**On the biaxial strain in the (11-20) plane required for a chosen density in Mg2Zn3CdO6 (P3m1)**

We determine the biaxial strain in the (11-20) plane at which the density of Mg2Zn3CdO6 (P3m1) reaches 6.024 g/cm³ to within 0.020 g/cm³, using PBEsol calculations in the unnamed code. No settings other than -2.4, -1.2, 0, +1.2 and +2.4 % were included in the calculations.

A first run is performed at 0 % and gives 6.211 g/cm³. The result to date is too high. It is established that stretching a crystal usually lowers its density, so the search continues with +1.2 %, for which a value of 6.122 g/cm³ is obtained. A straight line through the last two runs reaches the target at approximately +2.5 %. The nearest available setting, +2.4 %, gives 6.032 g/cm³. Agreement with 6.024 g/cm³ is thus achieved within the tolerance, concluding the search after three runs.